Task: find the share of Cd replaced by Zn at which Cd4TeSe2S (Pmm2) has a lattice parameter a of 4.242 Å ± 0.020 Å, using PET-MAD-S 1.6 in UPET 0.3.1. You can run the calculation at 0, 25, 50, 75 and 100 %, but at no other setting.

The first run, at 0 %, gives 4.360 Å.

Since the first run, at an extreme setting, came out too high, the search can only move in one direction. 50 % is next and yields 4.180 Å.

From a straight line through the last two points, the target lies at about 33 %. At 25 %, the nearest available setting, the run gives 4.256 Å.

That meets the target 4.242 Å within the tolerance. Search complete after three runs.